## Which of the crystals of space group Cc has the wanted formation energy

We search 10 crystals of space group Cc for a formation energy of −0.4570 eV/atom, with a tolerance of 0.1000 eV/atom. Candidates are calculated one by one using PBE in CP2K.

Each candidate's mean atomic mass is already available. The table lists it.

<table>
<tr><th>candidate</th><th>mean atomic mass (u)</th></tr>
<tr><td>Mg2ScVO6</td><td>24.1</td></tr>
<tr><td>HfTiN2O</td><td>54.1</td></tr>
<tr><td>YMg2NbO6</td><td>32.6</td></tr>
<tr><td>AlAgSeS</td><td>61.5</td></tr>
<tr><td>SbPO5</td><td>33.2</td></tr>
<tr><td>Au2SnS3</td><td>101.5</td></tr>
<tr><td>NbBiO5</td><td>54.6</td></tr>
<tr><td>ZnSnAsP</td><td>72.5</td></tr>
<tr><td>Mg2VInO6</td><td>31.0</td></tr>
<tr><td>BiPO5</td><td>45.7</td></tr>
</table>

For crystals of space group Cc, earlier results link a higher mean atomic mass to a higher formation energy in most cases. The choice of candidates follows this rule.

We start with BiPO5 and obtain a formation energy of −1.3632 eV/atom.

This is too low, so the next candidate has a higher mean atomic mass: AlAgSeS, with 61.5 u. It gives −0.7054 eV/atom.

Drawing a straight line through the last two results gives a mean atomic mass of about 67.5 u for the target. Next, then, is ZnSnAsP (72.5 u), with −0.1902 eV/atom.

This search ends after three runs with no match for the target of −0.4570 eV/atom. By the search rule, the mean atomic mass of the wanted crystal should lie between 61.5 u and 72.5 u. No candidate left on the list has a mean atomic mass there. The best result so far was that of AlAgSeS, at −0.7054 eV/atom.